# Pressure as a route to a target density in Al2CoNi (P4/mmm)

At which pressure does the density of Al2CoNi (P4/mmm) reach 6.32 g/cm³, within 0.01 g/cm³? Calculations with rSCAN in VASP answer this. Runs could be performed at 0, 1.5, 3, 4.5 and 6 GPa and at no other settings.

To begin with, a run at 0 GPa gives 6.22 g/cm³.
Here the value was too low, and pressure raises the density. The next setting chosen on that basis was 1.5 GPa, giving 6.27 g/cm³.
Drawing a straight line through the last two results puts the target near 3.0 GPa, so the next run is at 3 GPa, the closest setting available. It gives 6.32 g/cm³.
Since this is within the tolerance of the target value, the search was complete after three runs.